**Finding a crystal with the wanted band gap among films that contain tellurium**

Using PBE in SIESTA, I went through 16 films that contain tellurium one at a time to find one with a band gap of 1.15 eV, allowing 0.09 eV.

The table below lists the mean nearest-neighbour distance of each candidate, taken from earlier calculations.

| candidate | crystal structure | film | mean nearest-neighbour distance (Å) |
|---|---|---|---|
| IrTe2(10-10) | CdI2 type | 10.2 Å | 2.64 |
| MgTe(10-10) | wurtzite | 15.8 Å | 2.80 |
| Zn4CdTe5(100) | I-4m2 | 6.6 Å | 2.68 |
| Ga2Te5(100) | I4/m | 7.9 Å | 2.69 |
| CoTe2(110) | Pa-3 | 6.7 Å | 2.53 |
| Pb2TeS(110) | P4/mmm | 6.3 Å | 2.90 |
| AlCuTe2(110) | I-42d | 10.8 Å | 2.61 |
| InTe(110) | rock salt | 6.7 Å | 3.11 |
| Hg2TeSe(11-20) | P3m1 | 4.6 Å | 2.68 |
| K4Na2Te3(110) | – | 8 Å, K at the surface | 3.23 |
| LiGaAgPTe(110) | – | 10 Å, Ag at the surface | 2.56 |
| NaBiTe2(11-20) | R-3m | 4.5 Å | 2.97 |
| PtTeS(11-20) | P3m1 | 9.6 Å | 2.47 |
| BaTe(110) | rock salt | 9.8 Å | 3.40 |
| Zn4TeSe3(10-10) | – | 14 Å, Te at the surface | 2.49 |
| NiPdTeSe(11-20) | P3m1 | 7.9 Å | 2.51 |

In earlier results for films that contain tellurium, the band gap was mostly larger when the mean nearest-neighbour distance was larger, which I used to pick the next candidate.

First I calculated MgTe(10-10). Its band gap was 2.44 eV.

That was too high, so I took a crystal with a smaller mean nearest-neighbour distance next: PtTeS(11-20), with a mean nearest-neighbour distance of 2.47 Å. It gave 0.00 eV.

From a linear estimate based on the last two results, the target corresponded to a mean nearest-neighbour distance of roughly 2.63 Å. The closest remaining candidate was IrTe2(10-10), at 2.64 Å, which gave 0.00 eV.

The result fell short, so the next pick was Ga2Te5(100), which has a larger mean nearest-neighbour distance (2.69 Å). That gave 1.17 eV.

The result was within the tolerance, so the search among the crystals ended here after four runs.